Volume per atom of CdSiGeSnO7 (P1) as a function of strain along [010] under uniaxial stress

The question is this. At what strain along [010] under uniaxial stress does the volume per atom of CdSiGeSnO7 (P1) reach 12.44 Å³, within 0.01 Å³? We answer it with PBEsol calculations in VASP. We can only run the calculations at -2.4, -1.2, 0, +1.2 and +2.4 %.

A first calculation at 0 % gives 12.51 Å³.

The current value is too high. It is known that stretching a crystal usually gives it more volume. This points towards -1.2 %, which gives 12.48 Å³.

Fit a straight line to the last two points. It meets the target at about -2.8 %. So the next run is at -2.4 %, the nearest setting, and gives 12.44 Å³.

This is within the tolerance, so the search ends.